**Selecting a crystal by maximum zone-centre phonon frequency without LO shift from a set of crystals of three elements**

Which of 10 crystals of three elements has a maximum zone-centre phonon frequency without LO shift of 499.1 cm⁻¹, to within 10.0 cm⁻¹? We calculate the maximum zone-centre phonon frequency without LO shift for one candidate at a time, using PET-OMAD-S in UPET. For each candidate, the mean nearest-neighbour distance has been calculated before, and we gather these values in the table below.

| candidate | structure | mean nearest-neighbour distance (Å) |
|---|---|---|
| HfInAg2 | Heusler | 2.89 |
| VAlO4 | I-4m2 | 1.86 |
| CdHg2S3 | Cm | 2.53 |
| HfPtSi | Pnma | 2.55 |
| Sc3InO | Pm-3m | 2.38 |
| HfTaN2 | P-3m1 | 2.24 |
| Al3SbAs4 | P-43m | 2.50 |
| CsInS2 | R-3m | 2.85 |
| ZrPtGe2 | Pmn2_1 | 2.58 |
| Lu2ZnS4 | spinel | 2.43 |

For crystals of three elements, earlier results indicate that mean nearest-neighbour distance and maximum zone-centre phonon frequency without LO shift mostly run against each other. A larger mean nearest-neighbour distance tends to mean a smaller value of maximum zone-centre phonon frequency without LO shift, and we let this steer the search. We start with CsInS2, for which the calculation gives 275.5 cm⁻¹. Since the result is too low, we choose Al3SbAs4, whose mean nearest-neighbour distance of 2.50 Å is smaller. The calculation gives 331.1 cm⁻¹. This is too low, so we turn to a crystal with a smaller mean nearest-neighbour distance: HfTaN2, whose mean nearest-neighbour distance is 2.24 Å. It gives 492.6 cm⁻¹. We have therefore found the crystal we were looking for, after three runs in total.